**Tuning the lattice parameter a of Na3Sb (P6_3/mmc) by share of Na replaced by Li**

The question is at which share of Na replaced by Li the lattice parameter a of Na3Sb (P6_3/mmc) reaches 5.330 Å, within 0.030 Å. I answer it with PBEsol calculations in VASP. My runs are limited to 0, 33.3, 50, 83.3 and 100 %.

The first run, at 50 %, gives 5.022 Å. This is below the target, but one run alone does not show the trend. The second run, at 83.3 %, gives 4.718 Å. Wrong direction. The next run is at 0 %, on the other side, with 5.319 Å. This is close enough to the target of 5.330 Å, and the search ends after three runs.